### Adjusting the strain along [010] under uniaxial stress to reach a target band gap in HfGe3O8 (Immm)

For HfGe3O8 (Immm), the aim was to find the strain along [010] under uniaxial stress at which the band gap reaches 1.76 eV, to within 0.01 eV. The calculations were made with PBE in Quantum ESPRESSO. The calculations used crystal structures that had previously been relaxed with PBEsol. Runs are possible only at the following settings: -1.5, -0.75, 0, +0.75 and +1.5 %.

The calculation at −1.5 %, the first of the series, gave 1.81 eV. With the extreme setting of the first run giving too high a result, every remaining candidate lay on a single side of it. Of these, 0 % was tried next, and the calculation returned 1.71 eV. On a straight line through the two latest runs, the target falls at about −0.75 %. The run at −0.75 %, the closest available, gave 1.76 eV. As this is within the tolerance, no further runs were needed. The search took three runs in total.